My question here is simple: what biaxial strain in the (10-10) plane brings the electronic permittivity of AlGa5N6 (P3m1) to 5.13, give or take 0.01? To find out, I ran r2SCAN calculations in the unnamed code. Only the following settings could be computed: -3.6, -2.4, -1.2 and 0 %.

At 0 %, the result is 5.19.

At the edge of the available range, the first setting gives a value above the target. The search is thus restricted to one side. Setting −1.2 % is tried next and yields 5.13.

Since this is within the tolerance, there was no need for another run.